### Screening crystals of four elements for a target formation energy

This section describes a search among 12 crystals of four elements for one whose formation energy equals -2.6844 eV/atom, within 0.0900 eV/atom. Each candidate is calculated individually with PBE in VASP.

For all candidates, the mean nearest-neighbour distance has already been calculated. The values are collected below.

```
candidate,structure,mean nearest-neighbour distance (Å)
Ba4TiSn3O12,Im-3m,2.23
Ti2W2C3N,Fmm2,2.17
Al4CdSnO8,F-43m,2.01
Fe4Co2NiPt,C2/m,2.53
GaCu2BS4,I-4,2.09
ZrTi2GeO8,Imm2,1.95
AlGa4InN6,Cm,1.95
Sr2ZrRuO6,I4/m,2.14
TiCo6SiGe5,P-6m2,2.41
ZrTa2MoSi8,C222,2.56
K2LiOs2O6,R-3,2.16
Sr2VSbO6,Pm,2.00
```

For crystals of four elements, previous results indicate that the formation energy is mostly higher where the mean nearest-neighbour distance is larger. The next candidate is chosen on this basis.

The search begins with ZrTa2MoSi8. Its formation energy is calculated to be -0.4424 eV/atom. As the result is too high, a candidate with a smaller mean nearest-neighbour distance is taken next. For GaCu2BS4 (2.09 Å), the calculation gives -0.4544 eV/atom. Since the result exceeds the target, the next candidate should have a smaller mean nearest-neighbour distance. ZrTi2GeO8, at 1.95 Å, is selected and yields -2.7307 eV/atom. This crystal meets the criterion, and no further candidates need to be examined.